Matching a wanted density within crystals of two elements

Among 13 crystals of two elements, one is sought whose density is 2.104 g/cm³ within 0.300 g/cm³. Calculations with r2SCAN+D3(BJ)-ATM in the unnamed code are run on one candidate after another.

The candidates and their known mean atomic mass are as follows.

| candidate | structure | mean atomic mass (u) |
|---|---|---|
| BaC2 | C2/m | 53.8 |
| MgS | wurtzite | 28.2 |
| HfO2 | rutile | 70.2 |
| CaSe | rock salt | 59.5 |
| RuSe2 | Pa-3 | 86.3 |
| CaTe | rock salt | 83.8 |
| NbW | CsCl type | 138.4 |
| LaMg | CsCl type | 81.6 |
| TiAl2 | Cmmm | 33.9 |
| MoS2 | R3m | 53.4 |
| Ga2O3 | C2/m | 37.5 |
| BaO2 | I4/mmm | 56.4 |
| CaC2 | C2/m | 21.4 |

Among crystals of two elements, a higher mean atomic mass has mostly gone with a higher density in earlier results. That guides the choice here.

1. The search opens with BaC2, whose density is 3.857 g/cm³.
2. Since the result is too high, we turn to Ga2O3, which has a lower mean atomic mass (37.5 u). It gives 5.961 g/cm³.
3. Ga2O3 went the wrong way, which shows that the mean atomic mass alone does not settle it. Since the result is too high, we turn to MgS, which has a lower mean atomic mass (28.2 u). It gives 2.089 g/cm³.

Found it after three runs. The search ends.